# Finding a suitable shear modulus among crystals of space group Cmc2_1 that contain oxygen

Here the question is which of 15 crystals of space group Cmc2_1 that contain oxygen reaches a shear modulus of 39.0 GPa, within 2.0 GPa. The candidates are calculated with SevenNet-l3i5 in SevenNet, one at a time. We begin with what is already known. Earlier calculations provide the formation energy for every candidate, and these values are collected here.

```
candidate  formation energy (eV/atom)
Na2SiO3                        −2.358
MgZnCdS2O                      −1.161
LaSbO4                         −2.351
La2SeSO2                       −2.641
In4CO4                         −0.940
LuTaO4                         −3.198
Ca2Nb2O7                       −2.833
La2Hf2O7                       −3.538
Li4ZrS3O                       −1.602
YTaO4                          −3.184
SiAs2O5                        −1.696
MgTiSnO5                       −2.413
Li4TiS3O                       −1.550
Si2As2O                        −0.645
Li2SiO3                        −2.535
```

The choice is guided by earlier results for crystals of space group Cmc2_1 that contain oxygen. In these, a higher formation energy mostly comes with a lower shear modulus. For the first candidate, YTaO4, the shear modulus is 63.5 GPa. Too high. SiAs2O5, with a higher formation energy of −1.696 eV/atom, comes next. It yields 38.6 GPa. This crystal therefore meets the target, and the search stops after two runs.